This section looks for the biaxial strain in the (0001) plane that gives TiCd2GeO6 (R3) an in-plane stress of 2.8 GPa, within 0.7 GPa. All runs use PBE in Quantum ESPRESSO. Calculations are available only at -2, -1, +1 and +2 %.

The search starts at -1 %. The result is -3.3 GPa.

A result that is too low calls for a change of setting. The change is chosen because more stretching needs more tensile stress. +1 % is taken next. It yields 3.2 GPa.

The result matches the target of 2.8 GPa within the tolerance. No further run is needed.